Screening crystals that contain tin by minimum direct gap

The search covers 11 crystals that contain tin and seeks a minimum direct gap of 1.627 eV, within 0.070 eV, using r2SCAN+rVV10 in VASP 6.6.1 for one candidate after another. The crystal structures come from an earlier relaxation with a different method, PBE+D3(BJ).

The following table lists the mean atomic mass of each candidate, which is already known.

```
candidate  structure  mean atomic mass (u)
PtSnSe3S          Pm                 97.13
SnF4          I4/mmm                 38.94
PtSnS4         P-3m1                 73.67
MgSn2O3       P2_1/m                 51.62
SnI4            P2/c                125.26
ZrHf2SnS8       P2/m                 68.62
CdSn3O4         P4mm                 66.57
TiSnSe4       P2_1/m                 80.41
SnS2       CdI2 type                 60.94
HfSn4S10        C2/m                 64.93
MgSnS2          I4mm                 51.78
```

Among crystals that contain tin, a higher mean atomic mass mostly goes with a smaller minimum direct gap, according to earlier results. The search uses this to choose candidates.

1. Starting with ZrHf2SnS8, the search obtains 0.937 eV.
2. The value is too low, so MgSn2O3, with a lower mean atomic mass of 51.62 u, comes next and gives 1.628 eV.

After two runs, MgSn2O3 reaches the target with a value of 1.628 eV.